The task is to find, among 13 crystals of three elements, a crystal with a band gap of 1.72 eV, to within 0.30 eV, calculating one candidate at a time with WC in ABINIT. From earlier calculations we already know the formation energy of each candidate, which is listed here:

```
candidate         structure  formation energy (eV/atom)
TaFeSb         half-Heusler                       -0.35
KMgF3      cubic perovskite                       -3.29
CdZnS2                 P3m1                       -0.70
GaIn3N4                P3m1                       -0.10
AlBiO3     cubic perovskite                       -2.11
MgAgF3     cubic perovskite                       -2.43
RbMgF3     cubic perovskite                       -3.26
TaNbP2                 Imm2                       -1.06
ZrIrAs         half-Heusler                       -0.93
CsMgF3     cubic perovskite                       -3.20
LiInTe2                P3m1                       -0.49
AlInP2                 P3m1                       -0.37
ZrSiC2               P6_3mc                        0.01
```

Among earlier results for crystals of three elements, those with a higher formation energy mostly have a smaller band gap, so that is what guides the choice here.

The first candidate is TaFeSb, with a band gap of 0.86 eV. We're below the target, so we pick CdZnS2, whose formation energy of -0.70 eV/atom is lower. That gives 1.27 eV. A straight line through the last two results puts the target at a formation energy of about -1.08 eV/atom. Among the candidates left, TaNbP2 comes nearest with -1.06 eV/atom, and it gives 0.00 eV. Contrary to the rule of thumb, TaNbP2 ends up further from the target. Clearly more than the formation energy matters, but the search continues. We're below the target, so we pick MgAgF3, whose formation energy of -2.43 eV/atom is lower. That gives 1.90 eV. MgAgF3 comes out at 1.90 eV, which meets the target, and the search ends after four runs.